At which share of Si replaced by Sb does the lattice parameter a of Ti2WMoSi4 (Pmm2) reach 3.137 Å, within 0.006 Å? This is determined here through PBE calculations in VASP 6.6.1. The runs were restricted to 0, 6.25, 12.5 and 25 %, and no other settings can be evaluated.

A first calculation is made at 0 %, with the result 3.116 Å. An extreme setting was used for the first run, and the resulting value fell short of the target. The remaining settings all lie on one side of it. Of these, 12.5 % came next and gave 3.156 Å. A linear estimate from the last two results places the target near 6.6 %. At 6.25 %, the closest setting available, the value is 3.135 Å. This lies within the tolerance, and the search ends here.